For KNbO3 (R3m), we search for the biaxial strain in the (0001) plane that gives a density of 4.698 g/cm³, within 0.008 g/cm³, using PET-OMAD-S as implemented in UPET. We compute this quantity only at -0.8, 0, +0.8 and +1.6 %.

A first calculation at 0 % gives 4.647 g/cm³. Because stretching a crystal usually lowers its density and the present value is too low, we choose −0.8 % as the next setting. It gives 4.698 g/cm³. This result lies within the tolerance, and the search ends.